The aim was a mean nearest-neighbour distance of 2.6529 Å for CoSn (P6/mmm), with a tolerance of 0.0070 Å, reached by varying the share of Co replaced by Ir. All runs were done in the unnamed plane-wave code at the HSE06 level. Runs were available for 0, 33.3, 66.7 and 100 %, and only for these.

The run at 100 % came first and yielded 2.7186 Å.

The first run used a setting at one end of the range and gave a value that was too high. The search therefore moved to the only side left and tried 66.7 %, which gave 2.6557 Å.

The search ended here, since the result was within the tolerance.